From 14 crystals that contain silver, a crystal with a bulk modulus of 149.10 GPa, within 5.00 GPa, was sought. Each candidate was calculated individually with PBEsol in VASP. Values of the formation energy from earlier calculations are given for all candidates in the table that follows.

| candidate | structure | formation energy (eV/atom) |
|---|---|---|
| MgAgSb | half-Heusler | -0.256 |
| ZnAg | CsCl type | -0.062 |
| LiCd2Ag3 | P-3m1 | -0.139 |
| YAg3B | Pm-3m | 0.073 |
| TaAg2Pt2 | Cm | -0.265 |
| Cs2InAgCl6 | Fm-3m | -1.440 |
| NaAgH2O2 | Pma2 | -0.939 |
| TaAg4 | I4/m | 0.328 |
| InAgS2 | I-42d | -0.431 |
| ScAg2BiS4 | P2/m | -0.714 |
| Ca3Ag3AsP2 | P-6 | -0.806 |
| MgScAg2 | Heusler | -0.302 |
| Y2CoAgBi2 | R3m | -0.526 |
| VAg3 | P4/mmm | 0.215 |

Earlier results for crystals that contain silver showed that those with a higher formation energy mostly had a higher bulk modulus. This guided the choice of candidates. Starting with Y2CoAgBi2, we obtained 79.47 GPa. As the last result was too low, the search moved to a higher formation energy and took VAg3 (0.215 eV/atom), giving 123.15 GPa. The value was below the target. A crystal with a higher formation energy, TaAg4 at 0.328 eV/atom, was calculated next and yielded 149.19 GPa. This crystal met the requirement, and the search ended after three runs.